**Selecting from crystals of space group P6/mmm that contain germanium by elastic constant C44**

The question is which of 13 crystals of space group P6/mmm that contain germanium comes within 2.0 GPa of an elastic constant C44 of 31.8 GPa. Calculations with MACE-MPA-0 in MACE check one candidate at a time. Earlier calculations give the formation energy of each candidate:

| candidate | formation energy (eV/atom) |
|---|---|
| NbCo6Ge6 | -0.22 |
| NbIr6Ge6 | -0.11 |
| YMn6Si4Ge2 | -0.40 |
| GaIr3Ge2 | -0.20 |
| TaCo6Ge6 | -0.19 |
| NbRh6Ge6 | -0.39 |
| GaRu3Ge2 | -0.07 |
| CdCo6Ge6 | -0.10 |
| ScRe6Ge6 | 0.08 |
| YMn6Si2Ge2Sn2 | -0.27 |
| GaRh3Ge2 | -0.45 |
| GaCo3Ge2 | -0.27 |
| BaGe5 | -0.16 |

The choice follows a trend seen in earlier results for crystals of space group P6/mmm that contain germanium. Those with a higher formation energy mostly have a lower elastic constant C44.

The candidate NbRh6Ge6 goes first and gives 51.3 GPa. That is too high, so the next candidate has a higher formation energy: NbCo6Ge6, at -0.22 eV/atom. It gives 60.8 GPa. The rule of thumb fails for NbCo6Ge6, whose result lies further from the target. Other factors than the formation energy matter too. Since the value is too high, we choose GaRu3Ge2, whose formation energy is higher at -0.07 eV/atom. Its result is 56.2 GPa. The result exceeds the target. We move to a higher formation energy and pick ScRe6Ge6 (0.08 eV/atom), which gives 32.0 GPa. This crystal meets the target of 31.8 GPa. The search ends after four runs.